## A crystal with a prescribed band gap from among crystals of two elements

The question here is which of 10 crystals of two elements has a band gap of 1.532 eV, to within 0.100 eV. I calculated the band gap of the candidates one after another with r2SCAN+D3(BJ), using the unnamed plane-wave code. The following table gives the previously calculated mean nearest-neighbour distance for each candidate.

| candidate | structure | mean nearest-neighbour distance (Å) |
|---|---|---|
| ZnS | P6_3mc | 2.32 |
| Ga2Se5 | C2/m | 2.42 |
| GaP | zinc blende | 2.35 |
| ZrSe2 | fluorite | 2.84 |
| AlSe | C2/m | 2.45 |
| RuP3 | P-1 | 2.22 |
| SiN | Pnnm | 1.74 |
| PdS2 | CdI2 type | 2.39 |
| HfO2 | CdI2 type | 2.10 |
| PdTe2 | CdI2 type | 2.71 |

The choice of candidates was guided by earlier results for crystals of two elements, in which a larger mean nearest-neighbour distance was mostly accompanied by a smaller band gap.

My first calculation was for ZnS, giving 2.813 eV. With the result too high, I selected AlSe, which has a larger mean nearest-neighbour distance of 2.45 Å. It yielded 1.554 eV. The crystal thus meets the criterion, and the search was complete after two runs.